Here is a search problem. For YMg3Si2 (P6/mmm), at which pressure does the mean nearest-neighbour distance come to 2.8152 Å within 0.0010 Å? The runs use PBE in VASP. Only the settings 0, 0.5, 1 and 1.5 GPa are open to us, so we work with these.

The first run, at 0 GPa, gives 2.8227 Å. So far the result is too high. Here it helps that pressure usually brings the atoms closer together. Following that, we move to 1 GPa, which gives 2.8091 Å. Using a linear estimate through the last two points gives about 0.55 GPa. The nearest setting is 0.5 GPa, and there the value is 2.8158 Å. That is close enough to the target of 2.8152 Å, and we can stop.